The task is to identify which of 10 crystals that contain bismuth has a density of 5.547 g/cm³, within 0.100 g/cm³. The density is calculated for one candidate at a time with PBE in the unnamed code.

The mean atomic mass of each candidate is already known and is listed below.

| candidate | structure | mean atomic mass (u) |
|---|---|---|
| In3BiO3 | R3m | 85.9 |
| SnBi2O5 | I-4m2 | 77.1 |
| Bi3H8 | P4mm | 57.7 |
| CdBi2 | P6_3/mmc | 176.8 |
| BiO5 | P4/mmm | 48.2 |
| Bi3F | Im-3m | 161.5 |
| Zr2BiP2 | I4/mmm | 90.7 |
| BiTe | rock salt | 168.3 |
| Bi2H3 | Cmmm | 84.2 |
| RbBi3 | Cu3Au type | 178.1 |

Within crystals that contain bismuth, earlier results show a higher density for most of those with a higher mean atomic mass. This serves as a guide in choosing among the candidates.

The first candidate is In3BiO3, whose density comes out as 6.907 g/cm³. To lower the result, the next crystal has a lower mean atomic mass: BiO5, at 48.2 u. Its calculation gives 5.564 g/cm³. The search is therefore complete, with this crystal as the result after two runs.